The question is which of 8 crystals that contain indium reaches a mean nearest-neighbour distance of 2.339 Å within 0.030 Å. Each candidate gets its own r2SCAN calculation in VASP.

The candidates and their mean atomic masses, which are already known:

```
candidate             mean atomic mass (u)
HfIn3N4 (Pm-3m)                         72
InAgTeSe (Cc)                          107
Sc5InN6 (Cm)                            35
Sc3InN4 (Pm-3m)                         38
AlIn2SbP2 (I-4m2)                       73
In2Au (antifluorite)                   142
Al2GaIn3N6 (P3m1)                       46
ScInAu2 (Heusler)                      138
```

In earlier results for crystals that contain indium, the mean atomic mass and the mean nearest-neighbour distance mostly rise together, with a higher mean atomic mass usually meaning a larger mean nearest-neighbour distance. This guides my choice.

Starting with In2Au, I obtain a mean nearest-neighbour distance of 2.846 Å.

The result is too high. Next is AlIn2SbP2, whose mean atomic mass is lower at 73 u, and it gives 2.535 Å.

Too high, so I move to a lower mean atomic mass and pick Al2GaIn3N6 (46 u). The result is 1.989 Å.

The last two results define a straight line that reaches the target at a mean atomic mass of about 63 u. Of the candidates not yet calculated, HfIn3N4 (72 u) is closest, and its result is 2.337 Å.

This is the crystal I was looking for.